# In search of the right biaxial strain in the (001) plane: the mean nearest-neighbour distance of ZrHf3O8 (P-42m)

Using PBE in the unnamed code, I looked for the biaxial strain in the (001) plane at which the mean nearest-neighbour distance of ZrHf3O8 (P-42m) equals 2.0691 Å to within 0.0010 Å. I could only run the calculations at -2.25, -1.5, -0.75 and 0 %, so the answer has to come from those settings.

At −0.75 %, the result is 2.0618 Å. So far the value was too low. It is well established that stretching a crystal usually moves its atoms apart, so the next setting to try was 0 %, and it gave 2.0695 Å.

That result lies within the tolerance, so two runs were all it took. By interpolation between the runs, 2.0691 Å itself lies at about −0.039 %.